Among 11 crystals of space group C2/m, the aim is to find one whose mean nearest-neighbour distance equals 2.5788 Å to within 0.0300 Å. Candidates are calculated one after another with PBE in VASP.

Each candidate's mean atomic mass is known in advance and appears in the following table.

```json
[
  {"candidate": "Cd5SeS4", "mean atomic mass (u)": 77},
  {"candidate": "TaNbAl6", "mean atomic mass (u)": 54},
  {"candidate": "AlCuIr", "mean atomic mass (u)": 94},
  {"candidate": "Mg2As2O7", "mean atomic mass (u)": 28},
  {"candidate": "ZrNb5C6", "mean atomic mass (u)": 52},
  {"candidate": "PdPtTe2", "mean atomic mass (u)": 139},
  {"candidate": "ZrHfNb2O8", "mean atomic mass (u)": 49},
  {"candidate": "Zr4Hf2C3N3", "mean atomic mass (u)": 67},
  {"candidate": "YScGaN3", "mean atomic mass (u)": 41},
  {"candidate": "MnPt3O8", "mean atomic mass (u)": 64},
  {"candidate": "NiCuAg2Au4Sn4", "mean atomic mass (u)": 133}
]
```

Earlier results for crystals of space group C2/m show that those with a higher mean atomic mass mostly have a larger mean nearest-neighbour distance. This guides the choice of candidates.

For MnPt3O8, the first candidate, the calculation gives 1.9620 Å.

This result is too low, so the next candidate has a higher mean atomic mass: NiCuAg2Au4Sn4, with 133 u. It gives 2.7473 Å.

This result is too high, so the next candidate has a lower mean atomic mass: AlCuIr, with 94 u. It gives 2.5240 Å.

After three runs, the search is closed without a result. The rule used to guide it, combined with the values found, requires a mean atomic mass between 94 u and 133 u, and none of the candidates not yet tried lies in that range. Of the crystals computed, AlCuIr came closest, with 2.5240 Å.